Among 9 crystals of space group Imm2, we look for a maximum zone-centre phonon frequency without LO shift of 230.14 cm⁻¹, within 8.00 cm⁻¹. The maximum zone-centre phonon frequency without LO shift of each candidate is calculated in turn, with PET-MAD-S 1.6 in UPET 0.3.1. For each candidate, the volume per atom is known from previous calculations. We list these values first.

| candidate | volume per atom (Å³) |
|---|---|
| AlGa2SbP2 | 22.995 |
| AlGa2SbAs2 | 24.869 |
| GeBi2Te2Se2 | 31.912 |
| Ga2In3As2P3 | 24.425 |
| Ga2InSb2As | 28.727 |
| Al2Ga2InAs5 | 23.923 |
| Al2CuAg | 14.995 |
| CaSi6N8 | 11.675 |
| Ga2InSb3 | 30.847 |

Among crystals of space group Imm2, a larger volume per atom has mostly gone with a lower maximum zone-centre phonon frequency without LO shift in earlier results. This tells us where to look first.

We start with AlGa2SbAs2. Its maximum zone-centre phonon frequency without LO shift is 354.84 cm⁻¹. The result is above the target, so the next candidate should have a larger volume per atom. We take Ga2InSb2As, whose volume per atom is 28.727 Å³, and get 229.01 cm⁻¹. This result agrees with 230.14 cm⁻¹ within the tolerance, and the search ends with this crystal after two runs.